The aim was a band gap of 1.23 eV for CsVN2 (Fd-3m), to within 0.03 eV, by adjusting the pressure. The calculations used r2SCAN in the unnamed plane-wave code. Calculations can only be run at the following settings: -2, -1, 0, 1.8, 4.2, 9, 18, 30, 45 and 60 GPa.

At 0 GPa, the calculation gives 0.77 eV. Because the result is too low and the trend is not yet known, I ran a second calculation at 1.8 GPa. The result was 0.79 eV. Linearly, the target would be reached at about 41.4 GPa. The nearest setting available is 45 GPa, and it yields 1.22 eV. The result is within the tolerance, which ends the search after three runs.